At which biaxial strain in the (0001) plane does the mean nearest-neighbour distance of MgZn2O3 (P-3m1) reach 2.1627 Å, within 0.0020 Å? To answer this I ran calculations with PBE in CP2K 2026.2. Only the settings 0, +1.5, +3 and +4.5 % can be run, and no values in between.

I began at 0 %, which gave 2.1482 Å.

It is known that stretching a crystal usually moves its atoms apart. As the value was too low, the next run used +3 %, and the result was 2.1793 Å.

On a straight line through the two latest runs, the target falls at about +1.4 %. The run at +1.5 %, the closest available, gave 2.1636 Å.

With this result the target is met within the tolerance, after three runs.